The search covers 8 crystals of two elements. For each candidate, GPAW calculates the minimum direct gap with HSE06@PBE. The target is 2.698 eV, with a tolerance of 0.200 eV. r2SCAN was used for an earlier relaxation of the crystal structures.

The search uses the known mean atomic mass of each candidate, given below.

| candidate | mean atomic mass (u) |
|---|---|
| Ta3N5 (Imm2) | 76.6 |
| BeS (zinc blende) | 20.5 |
| AlAs (zinc blende) | 51.0 |
| BiF3 (Fm-3m) | 66.5 |
| Ta2O5 (Cm) | 63.1 |
| SiGe5 (Imm2) | 65.2 |
| MgS (rock salt) | 28.2 |
| CaF2 (Pnma) | 26.0 |

Earlier results for crystals of two elements show that those with a higher mean atomic mass mostly have a smaller minimum direct gap. This guides the choice of candidates.

1. The first candidate is CaF2. Its minimum direct gap comes out as 9.962 eV.
2. Since the value is too high, the next crystal needs a higher mean atomic mass. BiF3 has a mean atomic mass of 66.5 u. Its calculated value is 6.099 eV.
3. The result lies above the target. The search moves to a higher mean atomic mass. The next candidate is Ta3N5, with 76.6 u. It yields 2.664 eV.

The target of 2.698 eV is met by this crystal. The search stops after three runs.